Of 15 crystals of four elements, which reaches a mean nearest-neighbour distance of 1.8939 Å (tolerance 0.0300 Å)? Each candidate is calculated in turn with PBEsol in GPAW.

Listed below, the mean atomic mass of every candidate, known beforehand.

```
candidate	structure	mean atomic mass (u)
GeAs2Te2S2	Cm	77.40
CaTiSiO5	C2/c	24.50
ZnHgTeSe	Pmm2	118.14
CaYAsS	P4/mmm	58.99
AlCuSb2P2	C2	66.00
Cd2SiGeO6	R-3	42.15
Zr2HfSnSe8	I-4	92.62
Nb4WC2N3	P-6m2	62.15
Ba2FeMoO6	Fm-3m	52.24
ZrCo6Ge5Sn	P-6m2	71.28
ZrTiInC	P-6m2	66.48
AlInNi2Cu2	P3m1	64.38
ZnPb2SeS2	P3m1	103.81
Ba2VGeS6	P-3m1	59.06
MnCo3Si3Pb	R3	65.40
```

The choice of candidate relies on earlier results for crystals of four elements, in which a higher mean atomic mass mostly came with a larger mean nearest-neighbour distance.

The first candidate, MnCo3Si3Pb, gives 2.3202 Å.

The result is too high. The next candidate is CaTiSiO5, with a lower mean atomic mass of 24.50 u. It gives 1.7801 Å.

From a linear estimate the target lies at a mean atomic mass of about 33.12 u. Cd2SiGeO6, with 42.15 u, comes nearest of those left and gives 1.9061 Å.

This crystal is the one sought. Search complete.